The ionisation energy of films with (100) faces and the closest match to a target

Of 13 films with (100) faces, one is sought whose ionisation energy comes to 6.022 eV, within 0.050 eV. Each candidate is calculated in turn with PBE in VASP.

The following table lists the band gap for every candidate, taken from earlier calculations.

```
candidate,crystal structure,film,band gap (eV)
KMgAs(100),P4/nmm,11.4 Å,0.8
Zn4CdTe4S(100),Imm2,6.5 Å,1.7
CsClO3(100),Pmn2_1,16.4 Å,5.2
ZrO2(100),P4_2/nmc,7.2 Å,3.5
AlGa2P2N(100),Imm2,5.5 Å,0.3
Ge4Se5S3(100),C2,5.1 Å,0.8
PdSeS(100),Pca2_1,8.8 Å,0.7
LaLuS3(100),P2_1/m,6.9 Å,2.3
AlNO4(100),I-4,9.2 Å,2.7
Li3AgBrCl3(100),I4mm,7.8 Å,2.8
CdHg4S5(100),I-4m2,6.4 Å,0.9
SrCaTi2O6(100),I-42m,10.9 Å,2.6
Lu2Si3N4O3(100),P-42_1m,3.8 Å,2.4
```

For films with (100) faces, earlier results link a larger band gap to a higher ionisation energy in most cases. The choice of the next candidate follows this trend. First comes Li3AgBrCl3(100). Its ionisation energy is 5.941 eV. This is too low, so the next candidate has a larger band gap: ZrO2(100), at 3.5 eV. It gives 5.997 eV. This crystal meets the target of 6.022 eV within the tolerance and is the one that was looked for.